It was to be determined at which pressure the volume per atom of TaVS5 (I4mm) comes to 30.865 Å³ within 0.090 Å³. Calculations were performed with GPAW at the PBE level. No runs can be carried out except at 0, 1, 2 and 3 GPa.

The search was started at 1 GPa. The result was 31.398 Å³. So far the result is too high. It is known that pressure lowers the volume per atom. Accordingly, 3 GPa is chosen as the next setting, and 30.210 Å³ is obtained. A straight line through the last two runs reaches the target at about 1.9 GPa. The nearest available setting, 2 GPa, was used next and gave 30.807 Å³. The target of 30.865 Å³ is thus met within the tolerance, and the search is ended after three runs.

The following table lists every run in the sequence in which it was carried out.

| pressure (GPa) | volume per atom (Å³) |
|---|---|
| 1 | 31.398 |
| 3 | 30.210 |
| 2 | 30.807 |